This search fixes the biaxial strain in the (001) plane for which MgZnTeSe (Pmm2) reaches a volume per atom of 27.34 Å³, give or take 0.02 Å³. Calculations: PBEsol, VASP 6.6.1. We can run the calculations only at 0, +0.5, +1 and +1.5 %.

At 0 % the calculation returns 27.30 Å³. So far the value is too low, and stretching a crystal usually gives it more volume. This points to +0.5 % as the next setting. It gives 27.40 Å³. The available settings offer no match. 0 % and +0.5 % are neighbours whose results enclose 27.34 Å³, and both miss it by more than the tolerance. The nearest is 0 %, which gives 27.30 Å³, and a straight line between the results crosses the target near +0.20 %.